The aim was to find which of 11 crystals of space group Amm2 had a Fermi velocity of 3.848 ×10⁵ m/s, within 0.100 ×10⁵ m/s. The Fermi velocity was calculated for one candidate at a time with PBEsol in CP2K 2026.2. For each candidate the volume per atom was known from earlier calculations, as listed in the following table.

| candidate | volume per atom (Å³) |
|---|---|
| BaCdSn2 | 34.675 |
| YNbCoAu | 18.292 |
| ScTiPt2 | 16.553 |
| BaCdSi2 | 25.816 |
| YNbPt2 | 18.909 |
| YZrPt2 | 19.964 |
| ScTaPt2 | 16.836 |
| ScNbPt2 | 16.936 |
| ScVPt2 | 15.753 |
| YTaPt2 | 18.783 |
| ScPt2W | 16.215 |

The candidates were ordered using earlier results for crystals of space group Amm2: in those, a larger volume per atom mostly meant a higher Fermi velocity. First, ScTiPt2 was calculated: 2.565 ×10⁵ m/s. Since the value fell short of the target, BaCdSi2, with its larger volume per atom of 25.816 Å³, was taken next, giving 5.429 ×10⁵ m/s. A linear estimate from the last two results pointed to a volume per atom of about 20.703 Å³. The nearest remaining candidate was YZrPt2 (19.964 Å³), which gave 3.851 ×10⁵ m/s. This crystal met the target within the tolerance, so the search ended here.